Biaxial strain in the (001) plane and the minimum optical phonon frequency of Cs2BrCl (P4/mmm)

PBE+D3(BJ) calculations in VASP locate the biaxial strain in the (001) plane that gives Cs2BrCl (P4/mmm) a minimum optical phonon frequency of 28 cm⁻¹, within 1 cm⁻¹. The available runs cover 0, +1.2, +2.4 and +3.6 % and no settings in between.

A first calculation at 0 % returns 37 cm⁻¹. The search opens at the extreme end of the range, and the result there is too high. That leaves settings on one side only. We run +1.2 % next and obtain 35 cm⁻¹.

Progress is in the right direction but insufficient, so we push on to +3.6 %. This gives 28 cm⁻¹. That result meets the tolerance, and the search ends after three runs.

For reference, the table lists each run described above in order of execution.

| strain (%) | min. optical phonon at Γ (cm⁻¹) |
|---|---|
| 0 | 37 |
| 1.2 | 35 |
| 3.6 | 28 |